In this section, the biaxial strain in the (001) plane was sought at which the mean nearest-neighbour distance of SrHf7 (Pmm2) reached 3.1525 Å to within 0.0020 Å. The runs were made with PBE in CP2K. Calculations could be performed at 0, +0.75, +1.5 and +2.25 %, and at these settings alone.

The value obtained in the first run, at 0 %, was 3.1248 Å. The current result was too low. As stretching a crystal usually moves its atoms apart, the setting was moved to +0.75 %, where the value came out at 3.1397 Å. A straight line through the two most recent runs met the target at roughly +1.39 %. Since +1.5 % was the nearest available setting, it was taken next. It gave 3.1533 Å. The run at +1.5 %, with 3.1533 Å, met the target. In all, three runs had been made.

All calculations mentioned in this section appear below, listed in the sequence in which they were run.

\begin{tabular}{lr}
\hline
strain (\%) & mean nearest-neighbour distance (Å) \\
\hline
0 & 3.1248 \\
0.75 & 3.1397 \\
1.5 & 3.1533 \\
\hline
\end{tabular}